Which of 11 crystals that contain arsenic has a minimum direct gap of 2.582 eV, within 0.030 eV? The minimum direct gap is calculated with PBEsol in GPAW, one candidate at a time. Each candidate's volume per atom is already known from past calculations. The table gathers them in one place.

```
candidate             volume per atom (Å³)
Zn2Si2As3P (C2)                      20.67
Ga3AlAs4 (Pm)                        23.00
Al2BSbAs2 (I-4m2)                    21.45
AlGa2As3 (P-4m2)                     23.01
PbAs2O6 (P-31m)                      12.80
AlGa3Sb2As2 (Pmm2)                   25.75
AlIn3As2P2 (Pm)                      25.22
ZnGeAs2 (I-42d)                      22.44
B4Sb3As (I-42m)                      16.61
MgPbAsP (I2_12_12_1)                 27.46
CuAsS2 (P3m1)                        17.78
```

The choice of candidates draws on a trend seen in crystals that contain arsenic. There, a larger volume per atom mostly goes with a smaller minimum direct gap.

We start with ZnGeAs2. The calculation gives 0.167 eV. The result is too low. The next pick is PbAs2O6, with a smaller volume per atom of 12.80 Å³. It returns 2.589 eV. The result falls within the tolerance. This is the crystal the search set out to find.